# Tuning the biaxial strain in the (001) plane to reach a chosen maximum zone-centre phonon frequency without LO shift in TiAlPt2 (P4/mmm)

Take TiAlPt2 (P4/mmm). We change its biaxial strain in the (001) plane until the maximum zone-centre phonon frequency without LO shift is 341 cm⁻¹, within 1 cm⁻¹. The calculations are r2SCAN, done in the unnamed plane-wave code. There are runs at -3, -2, -1 and 0 %. Those are the only settings we can use.

At -1 %, the first run gives 351 cm⁻¹.

We are above the target. To learn which way to move, we run at 0 %. The result is 341 cm⁻¹.

This is close enough. The run at 0 % gives 341 cm⁻¹. The search needed two runs.